# Finding the strain along [100] under uniaxial stress at which FeCo4 (I4/mmm) reaches a target volume per atom

At what strain along [100] under uniaxial stress does FeCo4 (I4/mmm) reach a volume per atom of 10.50 Å³, within 0.01 Å³? Calculations with PBEsol in VASP can answer that, as follows. Runs can be set up at -2, -1, 0, +1 and +2 %, but not at any setting other than these.

A first run at 0 % comes out at 10.55 Å³.

The value so far is too high. Since stretching a crystal usually gives it more volume, the next setting to try is -1 %, which gives 10.50 Å³.

That is within tolerance of the target, so the search stops here.